**Screening crystals of space group P2/m for a target density of states near the Fermi level**

This search covers 9 crystals of space group P2/m and targets a density of states near the Fermi level of 0.398 states/eV per atom within 0.030 states/eV per atom. The density of states near the Fermi level is calculated for each candidate in turn, with AM05 in VASP. The geometries used here come from earlier relaxations with PBEsol. The candidates and their known mean atomic mass are as follows.

| candidate | mean atomic mass (u) |
|---|---|
| AgAuRh2 | 127.7 |
| MnFeCo3Pd3 | 75.9 |
| Ni2AgAu | 105.6 |
| HfNbMo2N4 | 64.9 |
| AuBiTe4 | 152.7 |
| HfTiMo2N4 | 59.3 |
| FeCoNiPd | 70.0 |
| ZrHfMo2N4 | 64.7 |
| AgAuPt2 | 173.8 |

We are guided by a trend from earlier results for crystals of space group P2/m: a higher mean atomic mass mostly comes with a higher density of states near the Fermi level.

The first candidate is AgAuRh2, with a density of states near the Fermi level of 1.371 states/eV per atom. The result is above the target. Next is ZrHfMo2N4, with a lower mean atomic mass of 64.7 u, giving 0.302 states/eV per atom. A straight line through the last two results puts the target at a mean atomic mass of about 70.4 u. The closest remaining candidate is FeCoNiPd (70.0 u), which gives 0.947 states/eV per atom. The value is above the target. The next candidate should have a lower mean atomic mass. HfNbMo2N4 has 64.9 u, and it gives 0.405 states/eV per atom. This is the crystal we were after, which completes the search.